**Finding the share of Se replaced by S that gives GaSe (single layer) the wanted band gap**

Using SCAN in GPAW 26.7.0, I search for the share of Se replaced by S at which the band gap of GaSe (single layer) equals 2.75 eV, within 0.03 eV. All structures come from an earlier relaxation with PBE. The settings at which I am able to carry out runs are 0, 33.3, 50, 83.3 and 100 %.

A run at 83.3 % comes first, and it yields 2.66 eV. The value is too low. With only one run I cannot tell in which direction to move, so I try 100 % next and obtain 2.77 eV. The result is close enough to the target, so I end the search after two runs. Between the runs, an interpolation places exactly 2.75 eV at roughly 97.0 %.